To identify a crystal with a formation energy of −0.407 eV/atom (tolerance 0.100 eV/atom) among 10 crystals that contain ruthenium, PBE+U calculations were run in VASP for one candidate at a time.

Previously calculated values of the volume per atom for the candidates are summarised below.

```
candidate    structure  volume per atom (Å³)
EuNi5Ru4Si4     I4/mcm                  13.8
Ca4MnRuO8       P4/mmm                  12.5
Gd3Ru6Sn2B2      P-62m                  18.3
Eu4Sc7Ru4        Fm-3m                  22.6
Gd2TmRu           Pnma                  27.0
Ba4VRuO8        P4/mmm                  15.5
Eu2RuGe3      P6_3/mmc                  23.2
Gd2Ga9Ru3         Cmcm                  17.2
Li4MnRuO6           C2                   9.2
Gd4ScRu24        I-43m                  15.8
```

Candidates were selected using the trend found earlier for crystals that contain ruthenium: a larger volume per atom mostly came with a higher formation energy.

The initial candidate, Gd2TmRu, gave a formation energy of −0.252 eV/atom. The result was too high, so a crystal with a smaller volume per atom was chosen next: Eu4Sc7Ru4, with a volume per atom of 22.6 Å³. It gave 0.048 eV/atom. The rule of thumb failed for Eu4Sc7Ru4, whose result lay further from the target. The volume per atom alone was therefore not decisive, and the search went on. As the last result was too high, the search moved to a smaller volume per atom and took Gd3Ru6Sn2B2 (18.3 Å³), giving −0.164 eV/atom. A straight line through the last two results placed the target at a volume per atom of about 13.4 Å³. Of the remaining candidates, EuNi5Ru4Si4 came closest (13.8 Å³) and gave −0.371 eV/atom. This matched the target of −0.407 eV/atom within the tolerance, so this crystal was the one being looked for.